**Finding the biaxial strain in the (001) plane that gives In2Pt8Te (P4/mmm) the density of states near the Fermi level I want**

The question is at which biaxial strain in the (001) plane the density of states near the Fermi level of In2Pt8Te (P4/mmm) reaches 0.46 states/eV per atom, within 0.01 states/eV per atom, and PBE calculations in CP2K are used to find it. Before these calculations, all structures had been relaxed with PBEsol. Keep in mind that the available settings are limited to -4.5, -3, -1.5 and 0 %.

The first run, at -1.5 %, gives 0.42 states/eV per atom.
That is lower than wanted. To find out in which direction to move, a second run was done at 0 %, with the result 0.39 states/eV per atom.
Following a linear estimate based on the last two runs, the target lies near -3.5 %. The nearest available choice, -3 %, gives 0.46 states/eV per atom.
This is close enough to the target of 0.46 states/eV per atom, and the search ends after three runs.